At which share of S replaced by Se does the mean nearest-neighbour distance of ZrS2 (CdI2 type) come to 2.62 Å, within 0.01 Å? Calculations with HSE06+D3 in VASP 6.6.1 answer the question. For this question, the data set offers runs at 0, 16.7, 50, 83.3 and 100 % and nowhere else.

The search begins at 50 %, which gives 2.59 Å. Since the value is too low and one run gives no direction, the next run goes to 83.3 %. It returns 2.62 Å. This lies within the tolerance, so the search stops.